We want to find the strain along [001] under uniaxial stress at which Al3In2As3P2 (Cm) has a band gap of 1.03 eV, to within 0.01 eV. The calculations use PBE in GPAW. Keep in mind that the runs are limited to 0, +0.8, +1.6 and +2.4 %.

A first run at 0 % comes out at 1.09 eV. We started at the edge of the range and landed too high. From here the search can only go one way, so we try +1.6 %. This gives 0.97 eV. A linear estimate from the last two points puts the target near +0.80 %, so we run at +0.8 %, the closest setting, and get 1.04 eV. This lands close enough to 1.03 eV, and we stop.